Determination of the pressure at which Mn2Fe2CoNi3 (P4mm) attains a target maximum atomic spin moment

It was to be determined at which pressure the maximum atomic spin moment of Mn2Fe2CoNi3 (P4mm) comes to 2.31 μB within 0.02 μB. Calculations were performed with VASP at the PBEsol level. No runs can be carried out except at 0, 5, 10 and 20 GPa.

At 0 GPa, a value of 2.39 μB was obtained in the first run. A value above the target was obtained in the first run, which used a setting at one end of the range. The search is therefore continued on the one remaining side, with 10 GPa. The result is 2.21 μB. The last two results, joined by a straight line, place the target at about 4.4 GPa. At 5 GPa, the nearest setting available, 2.31 μB was obtained. The target of 2.31 μB is thus met within the tolerance, and the search is ended after three runs.